Among 11 crystals that contain tin, the aim is a minimum direct gap of 3.2 eV within 0.1 eV. Candidates are calculated one after another with rev-vdW-DF2 in CP2K 2026.2. All calculations use structures relaxed beforehand with PBEsol.

The mean atomic mass, already known, is listed for each candidate below.

```
candidate,mean atomic mass (u)
Si5Ge6Sn (Cm),57.91
Si2SnO6 (C2),30.10
Si4SnC5 (P3m1),29.11
ZnSn2F6 (Immm),46.31
Ba2TiSnO6 (Amm2),53.72
Ba3ZrSn2O9 (P4/mmm),58.98
Sr2TiSnO6 (Fm-3m),43.78
ZrSn2N4 (R3m),54.95
HfSnS4 (Imma),70.91
HfSnO4 (P2_1/m),60.20
Mg2Sn2SeS3 (Pm),57.65
```

In earlier results for crystals that contain tin, those with a higher mean atomic mass were mostly the ones with a smaller minimum direct gap. This is used to pick the next candidate.

1. For Si2SnO6, the first candidate, the result is 3.7 eV.
2. Since the result is too high, the next candidate has a higher mean atomic mass. ZnSn2F6, with 46.31 u, gives 3.2 eV.

With this crystal found, the search is complete after two runs.